Among 12 crystals that contain indium, which one has an effective electron mass of 0.073 mₑ, within 0.009 mₑ? I find out with LDA calculations in CP2K 2026.2, one crystal at a time. From earlier calculations I already know the band gap of every candidate:

```
candidate            band gap (eV)
Zn2Al2GaInO8 (C2/m)           2.56
GaInSeS (P6_3mc)              0.74
GaInSe2 (P-6m2)               0.40
AlInS3 (P6_3/mmc)             1.04
ScAl2In2N5 (R3m)              1.26
In2PBr (R3m)                  1.09
YInO3 (R3c)                   2.68
ScInN2 (P-4m2)                1.32
Al3GaIn2N6 (Cm)               1.79
In2IBr (Amm2)                 0.65
GaInN2 (I-42d)                0.52
AlGaInAs3 (Imm2)              0.47
```

To pick candidates, I rely on what earlier results show for crystals that contain indium: those with a larger band gap mostly have a larger effective electron mass. For ScAl2In2N5, the first candidate, I get an effective electron mass of 0.217 mₑ. The result is above the target. I therefore choose AlGaInAs3, with a smaller band gap of 0.47 eV, and get 0.038 mₑ. By a straight line through the two latest results, the target should lie at a band gap near 0.62 eV. The remaining crystal closest to this is In2IBr (0.65 eV). Its result is 0.181 mₑ. I draw a straight line through the last two points and read off a band gap of about 0.51 eV. Among those left, GaInN2 (0.52 eV) is nearest, and I get 0.065 mₑ. This is the crystal I was after, which ends the search.